# Finding the shear strain between [001] and [110] that gave BaSnO3 (cubic perovskite) a set minimum direct gap

Goal: a minimum direct gap of 0.931 eV (within 0.006 eV) for BaSnO3 (cubic perovskite), to be reached by adjusting the shear strain between [001] and [110]. All runs used PBE in the unnamed plane-wave code. The runs were limited to 0, +1.2, +2.4 and +3.6 %. No other settings were possible.

The first run, at 0 %, gave 0.971 eV. The first run had used a setting at one end of the range, and its result was too high. Only settings on one side were left, so +2.4 % came next. It gave 0.894 eV.

Fitting a straight line to the last two runs gave about +1.2 %. The closest setting on hand, +1.2 %, was run next and gave 0.934 eV. That met the target within the tolerance. The search was closed after three runs.